**Crystals that contain potassium selected by their band gap**

The aim is to find, among 10 crystals that contain potassium, a crystal with a band gap of 1.85 eV, allowing 0.20 eV. Calculations with PBE in GPAW are done for one candidate after another. All calculations start from crystal structures that were first relaxed with LDA. The following table gives the mean atomic mass, already available for all candidates.

```
candidate  structure  mean atomic mass (u)
CsKCl2        P4/mmm                 60.73
KCl        CsCl type                 37.27
K2Sn2O3         R-3m                 51.94
K2TaNbO6      P4/mmm                 44.80
K2TaNbS6      P4/mmm                 54.44
K2Zn3TeN2     P6/mmm                 53.74
K2TaNbSe6     P4/mmm                 82.59
KLaTi2O6      P4/mmm                 36.97
KNO3            Pmmn                 20.22
KHF2          I4/mcm                 19.53
```

For crystals that contain potassium, earlier results indicate that the band gap is mostly smaller where the mean atomic mass is higher. This relation helps in choosing which candidate to try.

For KNO3, the first candidate, the calculated band gap is 3.09 eV. This is too high, so a crystal with a higher mean atomic mass is chosen next: KLaTi2O6, with a mean atomic mass of 36.97 u. It gives 1.97 eV. Since this result falls within the tolerance, this is the crystal that was sought, found after two runs.